How the isotropic strain sets the band gap of CdS (wurtzite)

For CdS (wurtzite), we look for the isotropic strain that brings the band gap to 1.28 eV, allowing a tolerance of 0.01 eV. Each run is a PBE calculation in the unnamed plane-wave code. For this question, results are available only for -3, -2.4, -1.8, -1.2, -0.6 and 0 %.

We begin at 0 %, which gives 1.11 eV. Since the first run sat at an extreme setting and gave too low a value, only one direction is left to search. The next run used −1.2 %. It gave 1.20 eV. If we draw a straight line through the last two results, it meets the target near −2.27 %. We therefore run at −2.4 %, the closest available setting, and obtain 1.28 eV. This value is close enough to the target, so the search is finished.

The table below lists all the runs described above, in the order in which they were carried out.

```
strain (%)  band gap (eV)
0                    1.11
−1.2                 1.20
−2.4                 1.28
```